Calculations with BLYP in VASP are carried out at several values of the thickness of a film with (11-20) faces until the work function of SrPdP (P6_3/mmc) lies within 0.02 eV of 2.93 eV. The calculations start from structures relaxed beforehand with r2SCAN. The available runs are limited to the settings 4.1, 6.1, 8.2 and 10.2 Å.

Starting at 10.2 Å, one obtains 3.34 eV.

At the extreme setting used first, the value was too high. This leaves only the settings on one side to be tried. The run at 8.2 Å gives 3.30 eV.

Further along in the same direction, at 4.1 Å, the result is 2.92 eV.

This falls within the tolerance of the target, so the search ends.